The aim is to establish the biaxial strain in the (0001) plane for which the minimum direct gap of GeBiSb3Te7 (P3m1) lies within 0.007 eV of 0.376 eV. To this end, runs at several settings were made with SCAN in VASP. All structures used here were first relaxed with r2SCAN+rVV10. Calculations can be performed only at the following settings: -1.5, -0.75, 0 and +0.75 %.

The first run, at 0 %, gives 0.321 eV. The result lies below the target. To establish which way to move, a second run is made at +0.75 %, yielding 0.276 eV.

A linear estimate from the last two results places the target near -0.92 %. The run is therefore made at -0.75 %, the closest setting available, and yields 0.363 eV. Proceeding further in the same direction, the next run is made at -1.5 %. It gives 0.400 eV. Between the adjacent settings -1.5 % and -0.75 % the result passes the target of 0.376 eV, yet neither falls within the tolerance. Interpolating linearly gives about -1.01 % as the point where the target would be reached. Of the two, -0.75 % comes closest, at 0.363 eV.

For reference, every run is collected below in the order of execution.

```
strain (%),minimum direct gap (eV)
0,0.321
0.75,0.276
-0.75,0.363
-1.5,0.400
```